Finding the share of N replaced by P that gives GaN (rock salt) a chosen volume per atom

This section asks what share of N replaced by P brings the volume per atom of GaN (rock salt) to 16.8 Å³. A tolerance of 0.4 Å³ applies, and the calculations use r2SCAN in the unnamed plane-wave code. The accessible settings are limited to 0, 25, 50, 75 and 100 %.

The first setting tried is 50 %. It gives 13.3 Å³. Since the value is too low and one run gives no trend, a further run follows at 75 %. It gives 15.1 Å³. Drawing a straight line through the two latest points places the target near 99 %. The run is made at 100 %, the nearest available setting, and gives 16.8 Å³. This meets the target of 16.8 Å³ within the tolerance. Three runs were needed in total.